I need the biaxial strain in the (010) plane at which AlGaPN (Cm) has a mean nearest-neighbour distance of 2.0463 Å, with a tolerance of 0.0010 Å. To find it I ran PET-MAD-S 1.6 calculations in UPET at several settings. The settings open to me are -3, -2, -1 and 0 %. Nothing in between can be run.

Starting point: 0 %, with a result of 2.0556 Å. Status: the value is too high. From physics, stretching a crystal usually moves its atoms apart. I therefore ran −2 % next, which returned 2.0369 Å.

From the last two runs, a linear estimate points to about −1.0 %, so I chose −1 % as the nearest available setting. It gives 2.0461 Å. This is close enough to the target of 2.0463 Å, and the search ends after three runs.

I list the runs here in the sequence in which I carried them out.

```
strain (%)	mean nearest-neighbour distance (Å)
0	2.0556
-2	2.0369
-1	2.0461
```